At which pressure does the lattice parameter c of AlInCu2O4 (P-6m2) reach 23.2043 Å, within 0.0050 Å? Calculations with MACE-MPA-0 in MACE answer this. Only the values 0, 2, 4 and 6 GPa can be sampled in the calculations.

The starting point is 4 GPa. It gives 23.2383 Å.

The value so far is too high. We know that pressure usually shortens the lattice parameters. The next run therefore used 6 GPa. It gave 23.2069 Å.

The result is within the tolerance, so the search stops. In total we made two runs.